For Mn3FeNiPd3 (Imm2), the maximum atomic spin moment depends on strain along [100] under uniaxial stress. The aim is a value of 3.92 μB, within 0.01 μB. The calculations are done with r2SCAN in the unnamed plane-wave code. The geometries were not relaxed in this step. They had been relaxed with PBEsol before. The settings at which a calculation may be performed are restricted to -3, -1.5, 0, +1.5 and +3 %.

A first calculation at 0 % gives 3.94 μB.
The value is above the target. The direction is not yet known. A second run at +3 % gives 3.97 μB.
A straight line through the last two runs reaches the target at about −2.0 %. The nearest available setting is −1.5 %. It gives 3.92 μB.
The target is 3.92 μB, and this is within the tolerance. We stop here.